**Searching crystals of three elements for a given mean nearest-neighbour distance**

We want to find, among 12 crystals of three elements, one with a mean nearest-neighbour distance of 2.404 Å (within 0.040 Å). Each candidate is calculated in turn using PBE in VASP. The table below lists the mean atomic mass of each candidate, which is known in advance.

```
candidate,structure,mean atomic mass (u)
Mg2SnO3,Immm,35.9
Tl3SbS4,I-43m,107.9
Mg5SnO6,C2/m,28.0
CoRuSn2,P2_1,99.4
MgZn5O6,P-3m1,37.3
Y4Sb2Te3,P-43m,109.1
Al2Ni3Cu,P-6m2,48.9
Li6MgO4,P6_3mc,11.8
W3Si5Ge,Imm2,85.0
SrSnSe2,Imma,91.1
Hf4NbC5,R-3m,86.7
WMoC,P2_12_12,97.3
```

To choose the next candidate, it helps that for crystals of three elements a higher mean atomic mass has mostly gone with a larger mean nearest-neighbour distance in earlier results.

1. The first candidate, Li6MgO4, gives 1.912 Å.
2. Since the result is too low, I moved to a crystal with a higher mean atomic mass, namely Al2Ni3Cu (48.9 u), which gives 2.400 Å.

This crystal matches the target within tolerance, which ends the search.